Finding the share of S replaced by Se that gives GeSnS2 (P2_1/c) a chosen lattice parameter c

For GeSnS2 (P2_1/c), we search for the share of S replaced by Se that brings the lattice parameter c to 10.93 Å, allowing a deviation of 0.02 Å. All runs use r2SCAN+rVV10 in VASP. Only the following settings are available for runs: 0, 12.5, 50, 87.5 and 100 %.

A first calculation at 0 % yields 10.88 Å.

An initial calculation at the limit of the range gave a value below the target. Only settings in one direction are therefore left, and 50 % follows with 11.05 Å.

From a straight line through the last two points we estimate 15 %. The closest setting available is 12.5 %, giving 10.93 Å.

Since this is within the tolerance, the search is finished after three runs.